Target: an in-plane stress of -4.61 GPa for AlP (zinc blende), within 0.40 GPa. The setting varied is biaxial strain in the (110) plane, and each run is carried out with PBE+D3(BJ) in Quantum ESPRESSO. No intermediate settings are available, as runs are limited to -2.4, -1.2, +1.2 and +2.4 %.

We start at +2.4 %, which gives 4.17 GPa. At this point the result is too high. It is known that more stretching needs more tensile stress, so the search moves to +1.2 %, obtaining 2.13 GPa.

The last two runs, joined by a straight line, point to about -2.8 %. Running at the nearest available setting, -2.4 %, gives -4.36 GPa. The value of -4.36 GPa at -2.4 % is within tolerance, so the search is complete after three runs.